### Dependence of the mean nearest-neighbour distance of CoNiSi4 (Pmmn) on biaxial strain in the (100) plane

For CoNiSi4 (Pmmn), the aim is a mean nearest-neighbour distance of 2.32 Å within 0.01 Å, reached by varying the biaxial strain in the (100) plane. The runs use PBEsol in VASP. Runs can be carried out at -3, -1.5, 0, +1.5 and +3 %, and at no other setting.

At 0 %, the initial run gives 2.29 Å. It is known that stretching a crystal usually moves its atoms apart. As the result so far is too low, the search moves to +1.5 %, where the value is 2.30 Å. By a linear estimate through the last two points, the target lies at about +4.5 %. The next run therefore uses +3 % and gives 2.32 Å. The target of 2.32 Å is thereby met within the tolerance, and the search ends after three runs.